## A worked example: setting the mean nearest-neighbour distance of WN (WC type) through the strain along [0001] under uniaxial stress

The task is to find the strain along [0001] under uniaxial stress at which WN (WC type) has a mean nearest-neighbour distance of 2.1794 Å, allowing a deviation of 0.0010 Å. To do so, we perform calculations with LDA in Quantum ESPRESSO. Only the settings 0, +1.5, +3 and +4.5 % are available for the calculations.

We begin at 0 % and obtain 2.1710 Å. The value so far is too low. We know that stretching a crystal usually moves its atoms apart, so the next setting to try is +3 %. It gives 2.1881 Å.

Assuming a straight line through the two most recent points, we expect the target at about +1.5 %. The run at +1.5 %, the nearest available setting, gives 2.1791 Å. This lies within the tolerance, and we stop the search at this point.